## Target longitudinal speed of sound of CaS (rock salt) and the corresponding share of S replaced by Se

We require the share of S replaced by Se that brings the longitudinal speed of sound of CaS (rock salt) to 6.0 km/s (tolerance 0.1 km/s). Runs were made with UPET at the PET-OMAD-S level. Calculations can only be run at the following settings: 0, 25, 50, 75 and 100 %.

Starting at 50 %, the value obtained is 5.5 km/s. The result falls short of the target, but one run cannot show the trend. A second run at 25 % gives 6.0 km/s. The result is within tolerance of the target of 6.0 km/s, and the search closes here.